CdPbO2 (P4mm): finding the right pressure for a target minimum direct gap

Here's the question. At what pressure does the minimum direct gap of CdPbO2 (P4mm) reach 1.53 eV, within 0.01 eV? We answer it with rev-vdW-DF2 calculations in Quantum ESPRESSO. Runs are possible at 0, 1.5, 3, 4.5 and 6 GPa. That's the full list.

The first run is at 0 GPa, and it gives 1.64 eV.

Too high at the extreme setting. So we can drop that end and look only the other way. 1.5 GPa is next. The result is 1.53 eV. Close enough to 1.53 eV. We can stop.